Tuning the lattice parameter a of CdSe (zinc blende) by share of Se replaced by Te

Runs with PBEsol in GPAW 26.7.0 are used to find the share of Se replaced by Te at which CdSe (zinc blende) reaches a lattice parameter a of 6.26 Å. A deviation of up to 0.02 Å is accepted. Runs are possible only at 0, 25, 50, 75 and 100 %.

A run at 0 % comes first. It gives 6.07 Å. The first run at an extreme setting gave a value that was too low. This leaves settings on one side only. We therefore try 50 %. The result is 6.27 Å. This is close enough to the target of 6.26 Å. The search is complete. Exactly 6.26 Å would fall at about 47.5 %, interpolated between the runs.